Biaxial strain in the (001) plane needed for a given strain normal to the plane in Sr3NbRu2O9 (Cmmm)

Which biaxial strain in the (001) plane gives Sr3NbRu2O9 (Cmmm) a strain normal to the plane of 1.5 %, within 0.1 %? Runs with PBE in VASP 6.6.1 settle it. The available settings are -2, -1, +1 and +2 %, and no others can be run.

Starting at -1 % gives 0.6 %.

The value so far is too low. Since a crystal that is stretched in a plane usually gets thinner across it, the next setting is -2 %. It gives 1.5 %.

Close enough to the target. Search finished after two runs.